Among 11 crystals of space group Pmm2 that contain nickel, one with a mean nearest-neighbour distance of 2.4542 Å is sought. The tolerance is 0.0100 Å. Candidates are calculated one after another with PET-OMat-S in UPET.

For every candidate, the mean atomic mass is already known. It is given in the table below.

```
candidate	mean atomic mass (u)
NbNiSi2	52
In4Ni6CuPd	82
NiPdS2	57
Ni3Cu2AgSn2	81
Co2NiRh	70
Fe2Ni3Pt3	109
Ni2PtSi2Ge	74
MnFeNi5Ru	63
FeCoNi2B4	34
Co3Ni3Cu2	60
MnFeNi5Pd	64
```

For crystals of space group Pmm2 that contain nickel, earlier results link mean atomic mass and mean nearest-neighbour distance. A higher value of one mostly comes with a higher value of the other. The choice of candidates follows this. The first candidate is Ni3Cu2AgSn2. Its mean nearest-neighbour distance comes out as 2.6388 Å. The value is above the target. The next candidate should have a lower mean atomic mass. Co3Ni3Cu2 has 60 u, and it gives 2.4693 Å. A straight line through the last two results puts the target at a mean atomic mass of about 58 u. Among the remaining candidates, NiPdS2 comes nearest, at 57 u. It gives 2.2322 Å. This search found no crystal that meets the target of 2.4542 Å. After three runs, the expected mean atomic mass lies between 57 u and 60 u. None of the candidates not yet tried has a value there. The closest result came from Co3Ni3Cu2, at 2.4693 Å.